The question is which of 11 crystals of space group Cmmm has a mean nearest-neighbour distance of 2.441 Å, within 0.030 Å. I calculate the mean nearest-neighbour distance with PBEsol in VASP 6.6.1, one candidate at a time. Known values of the mean atomic mass for all candidates:

```
candidate  mean atomic mass (u)
Fe9AuSn2                     78
FeNiBi2                     133
Ni3Pd                        71
MoSeO4                       40
WMoO6                        47
AgAu3                       175
La4NiCuO8                    58
CaPt3O6                      72
Mg3ZnF8                      24
Y2MgNiAu                     92
TiPbS4                       64
```

Earlier results for crystals of space group Cmmm show that those with a higher mean atomic mass mostly have a larger mean nearest-neighbour distance. I used this to guide the choice.

1. First run: MoSeO4, giving 1.983 Å.
2. Below the target, so next comes Y2MgNiAu, whose mean atomic mass is higher at 92 u. It gives 2.799 Å.
3. Linear estimate from the last two results: a mean atomic mass of about 69 u. Nearest remaining candidate: Ni3Pd, with 71 u. Result: 2.532 Å.
4. From the last two runs, a straight line reaches the target at a mean atomic mass of about 64 u. I took TiPbS4 (64 u), the nearest one left, and got 2.434 Å.

This is the crystal I was looking for, so the search ends here.